The search varies the biaxial strain in the (001) plane until the mean nearest-neighbour distance of PdPtSe4 (P2_1/c) matches 2.4453 Å within 0.0007 Å, using rev-vdW-DF2 in VASP. Runs are possible at -1, -0.5, 0, +0.5 and +1 % only.

A first run at 0 % returns 2.4483 Å. The value so far is too high. Since stretching a crystal usually moves its atoms apart, the search moves to -1 %, which gives 2.4416 Å. A straight line through the last two runs reaches the target at about -0.45 %. The nearest available setting is -0.5 %, and it gives 2.4449 Å. This meets the target of 2.4453 Å within the tolerance, so no further run follows.